A target phonon-limited resistivity at 300 K among crystals that contain tungsten

Among 12 crystals that contain tungsten, we look for one with a phonon-limited resistivity at 300 K of 12.27 μΩ cm, to within 0.90 μΩ cm. Each candidate is calculated in turn, with PBEsol in the unnamed code. From earlier calculations we already know the Fermi velocity of each candidate:

| candidate | structure | mean Fermi velocity (×10⁵ m/s) |
|---|---|---|
| TaW2Mo | P4mm | 7.520 |
| WMo2 | P-3m1 | 7.622 |
| Nb3W | P4/mmm | 5.611 |
| NiW3 | Cu3Au type | 5.461 |
| W2Mo | I4/mmm | 7.431 |
| AlCo2W | P4/mmm | 3.879 |
| TaWC | P3m1 | 6.725 |
| AgW3 | Cu3Au type | 6.330 |
| AlWMoC | P3m1 | 3.466 |
| NbWMo | I4mm | 8.055 |
| Ru2WMo | P4/mmm | 5.254 |
| TiWC2 | P-4m2 | 4.839 |

Among crystals that contain tungsten, a higher Fermi velocity mostly goes with a lower phonon-limited resistivity at 300 K, according to earlier results. That helps us pick the next candidate.

First up is W2Mo, with a phonon-limited resistivity at 300 K of 5.53 μΩ cm.

Too low, so we move to a lower Fermi velocity and try AgW3 (6.330 ×10⁵ m/s), which gives 12.35 μΩ cm.

Close enough to 12.27 μΩ cm. This crystal is the one we were after.